A band gap of 2.808 eV, to within 0.100 eV, is sought among 10 crystals of space group P6_3/mmc that contain oxygen. Each candidate in turn is calculated with AM05 in SIESTA 5.4.2. Each structure had first been relaxed with PBEsol. For every candidate, the mean atomic mass is known in advance:

| candidate | mean atomic mass (u) |
|---|---|
| GaInO3 | 47 |
| K3Mo2ClO7 | 35 |
| AlAuO2 | 64 |
| YAlO3 | 33 |
| BaMnO3 | 48 |
| K3Mo2BrO7 | 39 |
| ScAuO2 | 68 |
| Ba2Mn2Sb2O | 92 |
| K3Mo2IO7 | 42 |
| LuYO3 | 62 |

In earlier results for crystals of space group P6_3/mmc that contain oxygen, a smaller band gap was mostly found where the mean atomic mass was higher. This relation, limited to crystals of space group P6_3/mmc that contain oxygen, is used to select candidates.

Beginning with Ba2Mn2Sb2O, the result is 0.000 eV. Since the result falls short of the target, GaInO3 is chosen next for its lower mean atomic mass of 47 u. Its value is 1.470 eV. The value is too low. A crystal with a lower mean atomic mass is taken next, YAlO3 (33 u), and gives 3.687 eV. The last two results, taken on a straight line, point to a mean atomic mass of about 39 u. Of those still untried, K3Mo2BrO7 (39 u) lies closest, and it gives 2.963 eV. On a straight line through the two latest results, the target corresponds to a mean atomic mass of about 40 u. Among the remaining candidates K3Mo2IO7 is nearest, with 42 u. Its value is 2.669 eV. Summary of the unsuccessful search: according to the rule used and the results to date, the required mean atomic mass lies between 39 u and 42 u. No candidate left untried falls in that range. Closest value: 2.669 eV, obtained for K3Mo2IO7.